Problem: which of 10 crystals of space group R-3c has a band gap of 5.808 eV within 0.200 eV? The band gap is calculated one candidate at a time with PBE in Quantum ESPRESSO. All calculations use structures previously relaxed with PBEsol.

The mean atomic mass of each candidate, known beforehand, is given in the table.

\begin{tabular}{lr}
\hline
candidate & mean atomic mass (u) \\
\hline
In2O3 & 55.5 \\
Cs6Cl4O & 86.8 \\
AlBO3 & 17.2 \\
Sr3LiIrO6 & 50.7 \\
Al2O3 & 20.4 \\
Ca4PtO6 & 41.0 \\
FeCS3 & 32.8 \\
Sr3LiRuO6 & 42.4 \\
Ga2O3 & 37.5 \\
LaWAs3 & 109.5 \\
\hline
\end{tabular}

Rule from earlier results, limited to crystals of space group R-3c: a higher mean atomic mass mostly goes with a smaller band gap. This rule guides the choice.

Ca4PtO6 is calculated first. Its band gap is 2.442 eV. Since the value lies below the target, AlBO3 is chosen for its lower mean atomic mass of 17.2 u. It yields 5.918 eV. This is the crystal sought. The search is complete after two runs.